Search over biaxial strain in the (001) plane for Li2NbSe2 (P-4m2), target density 4.294 g/cm³ within 0.006 g/cm³, using rSCAN in VASP. Only 0, +0.8, +1.6 and +2.4 % are available as settings.

Start at +2.4 %, giving 4.183 g/cm³. Because stretching a crystal usually lowers its density and the current value is too low, +1.6 % is tried next. It gives 4.223 g/cm³. By a linear estimate the target lies at about +0.18 %. Next run at 0 %, the nearest setting: 4.294 g/cm³. This is within tolerance, and the search ends after three runs.

Below is every run from this text, in run order.

| strain (%) | density (g/cm³) |
|---|---|
| 2.4 | 4.183 |
| 1.6 | 4.223 |
| 0 | 4.294 |